I want the biaxial strain in the (110) plane at which Zr3HfO8 (P-4m2) has a density of 7.07 g/cm³, to within 0.02 g/cm³. The runs are SevenNet-0 calculations in SevenNet. My calculations are restricted to -1.5, 0, +1.5 and +3 %, so the answer has to come from those runs.

Starting point: +3 %, giving 6.59 g/cm³.
The value so far is too low. Since stretching a crystal usually lowers its density, I moved to 0 %, which gives 6.91 g/cm³.
From a straight line through the last two runs the target should lie at about -1.5 %. At -1.5 %, the closest I can use, I get 7.07 g/cm³.
The result matches the target of 7.07 g/cm³ closely enough, so I end the search.